For Ga4SbAs2P (P-42m), we look for the biaxial strain in the (001) plane giving a mean nearest-neighbour distance of 2.518 Å, accepting results within 0.001 Å. The calculations use GFN1-xTB in tblite. The permitted settings are fixed at 0, +1, +2 and +3 %, and no other values can be requested.

The first run, at 0 %, gives 2.496 Å.

At this point the result is too low. It is known that stretching a crystal usually moves its atoms apart, so the search moves to +2 %, obtaining 2.511 Å.

A linear estimate from the last two results puts the target at roughly +2.9 %, so the next run is at +3 %. It gives 2.519 Å.

With this value inside the tolerance, the workflow finishes.